## A target effective hole mass among crystals that contain gallium

Which of 12 crystals that contain gallium reaches an effective hole mass of 1.804 mₑ, within 0.070 mₑ? We answer by computing candidates in turn with PW91 in SIESTA. Earlier calculations give the minimum direct gap of each candidate, as listed below.

| candidate | minimum direct gap (eV) |
|---|---|
| Ga4As3P (Cm) | 0.41 |
| SrGaSiH (P3m1) | 0.99 |
| GaAlP2 (R3m) | 1.70 |
| YGaN2 (P-4m2) | 1.66 |
| AlGaIn2O6 (P-6m2) | 1.75 |
| CaGa2Se4 (I-4) | 2.27 |
| ScGaP2 (P3m1) | 1.36 |
| GaInCu2O4 (P2/m) | 0.39 |
| Al2GaSb2As (Pm) | 0.36 |
| Al3GaO6 (Cm) | 3.74 |
| VGaO4 (Cmmm) | 0.41 |
| Ga2InP3 (Cmc2_1) | 0.93 |

The choice of candidates follows a trend in earlier results for crystals that contain gallium. There, a larger minimum direct gap mostly comes with a larger effective hole mass. The first candidate is Al3GaO6. Its effective hole mass comes out as 3.506 mₑ. The value lies above the target, so we move to a smaller minimum direct gap. CaGa2Se4 has 2.27 eV and gives 1.916 mₑ. The result is too high. We therefore pick a crystal with a smaller minimum direct gap: GaAlP2, at 1.70 eV. It gives 0.249 mₑ. Since the value is below the target, we try AlGaIn2O6, with a larger minimum direct gap of 1.75 eV. This gives 1.803 mₑ. This lies within the tolerance, so this crystal is the one looked for.